**A target elastic constant C13 and where to find it among crystals that contain phosphorus**

The goal is an elastic constant C13 of 35.4 GPa, within 3.0 GPa, found among 11 crystals that contain phosphorus. The elastic constant C13 of each candidate is calculated in turn with MACE-MPA-0 in MACE. For reference, the table below gives the mean nearest-neighbour distance of the candidates, taken from earlier calculations.

<table>
<tr><th>candidate</th><th>mean nearest-neighbour distance (Å)</th></tr>
<tr><td>V6PN2 (P-31m)</td><td>2.01</td></tr>
<tr><td>Ga3In4As5P2 (R3m)</td><td>2.54</td></tr>
<tr><td>Al3As2P (I-4m2)</td><td>2.43</td></tr>
<tr><td>In3As2P (P3m1)</td><td>2.63</td></tr>
<tr><td>Ga2AsP (R-3m)</td><td>2.58</td></tr>
<tr><td>Y2PCl3 (P4/mmm)</td><td>2.71</td></tr>
<tr><td>KScPBr (R3m)</td><td>2.87</td></tr>
<tr><td>In6SbAs4P (R3)</td><td>2.65</td></tr>
<tr><td>Mg2CdP2 (P-4m2)</td><td>2.63</td></tr>
<tr><td>Rb4ZnAsP (R3m)</td><td>2.97</td></tr>
<tr><td>GaB2As2P (P3m1)</td><td>2.07</td></tr>
</table>

Earlier results for crystals that contain phosphorus show that those with a larger mean nearest-neighbour distance mostly have a lower elastic constant C13. We use this to choose the next candidate.

We start with Al3As2P and get 72.3 GPa.

The last result sits above the target. Next comes In6SbAs4P, with its larger mean nearest-neighbour distance of 2.65 Å, and it gives 28.4 GPa.

The value falls short, so we pick In3As2P, with a smaller mean nearest-neighbour distance of 2.63 Å. Its result is 35.8 GPa.

That matches 35.4 GPa within the tolerance, so this is our crystal.